At which biaxial strain in the (001) plane does the mean nearest-neighbour distance of Y6ScInN8 (P2/m) reach 2.4014 Å, within 0.0009 Å? I ran PET-OMat-S calculations in UPET 0.3.1 to find out. Calculations were possible at -0.5, 0, +0.5 and +1 %, and at no other settings.

Run 1 at +1 % comes out at 2.4068 Å. Stretching a crystal usually moves its atoms apart. Given that the value is too high, 0 % is the sensible next setting, and it gives 2.3950 Å. A straight line through the last two runs reaches the target at about +0.54 %. The nearest available setting is +0.5 %, which gives 2.4009 Å. This one is inside the tolerance, and the search ends with three runs.

The table below lists every run so far, oldest first.

```
strain (%)  mean nearest-neighbour distance (Å)
1                                        2.4068
0                                        2.3950
0.5                                      2.4009
```